# Selection of a crystal from crystals of three elements by its density

We search among 8 crystals of three elements for a crystal with a density of 7.25 g/cm³, within 0.20 g/cm³. We calculate the density for one candidate at a time with PBE in CP2K. We list the known mean atomic mass of the candidates below.

```
candidate,structure,mean atomic mass (u)
NaAsF4,Cmmm,28.98
SnSiO4,Cmmm,35.13
In3As2N,Imm2,84.72
AlGaNi2,Heusler,53.52
SrMoO3,cubic perovskite,46.31
AlGa3Sb4,P-43m,90.40
Hf2Ni2Sn,P4/mbm,118.62
WPN,P3m1,76.27
```

We select candidates using earlier results for crystals of three elements, in which a higher mean atomic mass mostly accompanies a higher density. Hf2Ni2Sn comes first, with a calculated density of 11.51 g/cm³. To bring the value down, we move to WPN, which has a lower mean atomic mass (76.27 u). Its result is 10.18 g/cm³. This is too high, so we turn to a crystal with a lower mean atomic mass: SrMoO3, with a mean atomic mass of 46.31 u, gives 5.97 g/cm³. A linear estimate from the last two results places the target near a mean atomic mass of 55.42 u. The nearest remaining candidate, AlGaNi2 with 53.52 u, yields 7.22 g/cm³. With this result inside the tolerance, the search identifies this crystal and concludes after four runs.